### Search over biaxial strain in the (0001) plane for a target mean nearest-neighbour distance in ZrTiN2 (R-3m)

Search log for ZrTiN2 (R-3m): which biaxial strain in the (0001) plane gives a mean nearest-neighbour distance of 2.167 Å, with a tolerance of 0.002 Å? Each point is a PBE calculation in VASP. Available settings for the runs: -3.6, -2.4, -1.2 and 0 %, and no others.

A first run is made at 0 % and gives 2.194 Å. Result too high at this point. It is known that stretching a crystal usually moves its atoms apart. Following that, -1.2 % was tried and gave 2.181 Å. From the last two runs, a linear estimate gives roughly -2.5 %. The closest setting that can be run is -2.4 %, and it yields 2.168 Å. Close enough to 2.167 Å. Done after three runs.